# Searching among crystals that contain copper for a prescribed volume per atom

The task is to find one of 13 crystals that contain copper whose volume per atom is 11.863 Å³, within 0.400 Å³. The volume per atom is obtained from calculations with PBE in the unnamed plane-wave code, made for a single candidate at a time. For guidance we have the mean atomic mass of each candidate, which is known in advance and given in the following table.

| candidate | structure | mean atomic mass (u) |
|---|---|---|
| InNiCu2 | F-43m | 75.15 |
| Al4Cu15 | P4/mmm | 55.85 |
| VCu3O4 | I-42m | 38.20 |
| Al8Cu4AgIr3 | Cm | 72.16 |
| ScInCu2O4 | P-3m1 | 43.86 |
| Ti2GaCuO6 | P4/mmm | 32.50 |
| InCuAgSn | Pm | 101.24 |
| LiCuO | I4/mmm | 28.83 |
| Cu2AgSn | P4/mmm | 88.42 |
| Li4CuAgBi2 | R3m | 77.14 |
| Cu5Pt3 | P-6m2 | 112.87 |
| CoCuAuPt | Pmm2 | 128.63 |
| AlCuSe2 | I-42d | 62.12 |

In earlier results for crystals that contain copper, the mean atomic mass and the volume per atom have mostly risen together, so that a higher mean atomic mass points to a larger volume per atom. This serves as a guide for the search.

A first calculation, for Al4Cu15, gives 12.792 Å³. To bring the result down, a crystal with a lower mean atomic mass is chosen, namely ScInCu2O4 at 43.86 u, and it yields 13.607 Å³. Contrary to the rule of thumb, ScInCu2O4 takes the result further from the target, which shows that the mean atomic mass is not the only factor at work. We continue the search all the same. Being too high, this points towards a lower mean atomic mass. The candidate LiCuO, with a mean atomic mass of 28.83 u, gives 11.666 Å³. That agrees with 11.863 Å³ within the tolerance, so this crystal is the one we were looking for.